For B2PN (P-4m2), I look for the strain along [001] under uniaxial stress at which the band gap comes to 0.796 eV, within 0.004 eV, using GLLB-SC in GPAW. These values use structures that I first relax with r2SCAN. The available runs cover -1, -0.5, 0, +0.5 and +1 %, with nothing in between.

My first run is at −1 %. It gives 0.750 eV.

A value below the target came from the very first run, which used an extreme setting. Only the settings on the opposite side are left, and 0 % is tried next, giving 0.796 eV.

This lies within the tolerance, so I stop the search.